## Strain along [001] under uniaxial stress required for a given minimum direct gap of ScAlB2N4 (Pm)

Target: a minimum direct gap of 2.191 eV for ScAlB2N4 (Pm), within 0.009 eV. Variable: strain along [001] under uniaxial stress. Method: PBEsol in VASP. For this search, runs are limited to -3, -2, -1 and 0 %.

The first run, at 0 %, gives 2.381 eV. The first run used the outermost setting and gave a value that is too high. Only settings on one side remain, so the next run uses -2 %. It gives 2.269 eV. A straight line through the two latest results gives about -3.4 %. The nearest setting that can be used is -3 %. It gives 2.193 eV. The result matches 2.191 eV within the tolerance. The search ends here.